For 13 crystals of space group Fd-3m that contain oxygen, the lattice parameter a is not yet known. The crystal that reaches 8.385 Å, within 0.100 Å, is located by calculating the candidates successively with PBEsol in GPAW 26.7.0. Each candidate is listed below with its mean atomic mass, a quantity already known:

| candidate | mean atomic mass (u) |
|---|---|
| SnO2 | 50 |
| Lu2Ti2O7 | 51 |
| RbOs2O6 | 62 |
| NaTa2O6 | 53 |
| Sc2Sn2O7 | 40 |
| KOs2O6 | 57 |
| KAlO2 | 25 |
| KTe2O6 | 43 |
| Co3O4 | 34 |
| Sn2Bi2O7 | 70 |
| TiO2 | 27 |
| Si2Bi2O7 | 53 |
| KBO2 | 20 |

The selection is guided by a trend found earlier for crystals of space group Fd-3m that contain oxygen: those with a higher mean atomic mass tend to have a larger lattice parameter a.

The first calculation concerns KAlO2, and the result is 8.042 Å. This is too low, so a crystal with a higher mean atomic mass is taken next: TiO2, whose mean atomic mass is 27 u. It gives 8.350 Å. Since this result is within the tolerance, the crystal in question is the one looked for.